Using PET-MAD-S 1.6 in UPET 0.3.1, we search for the share of Sn replaced by Ca at which the mean nearest-neighbour distance of SnSe (rock salt) lies within 0.002 Å of 2.971 Å. Only the settings 0, 25, 50, 75 and 100 % are open to calculation, so the search proceeds over this list alone.

The first run, at 50 %, gives 2.993 Å. We are above the target and do not yet know the direction to move in, so we calculate at 0 % as well and get 3.015 Å. The straight line through the two latest runs meets the target at about 100 %. Taking the nearest available setting, 100 %, we find 2.972 Å. This is within the tolerance of the target, so the search ends here.

To close the exercise, the table below summarizes each run in the sequence in which it was made.

```
share replaced (%)	mean nearest-neighbour distance (Å)
50	2.993
0	3.015
100	2.972
```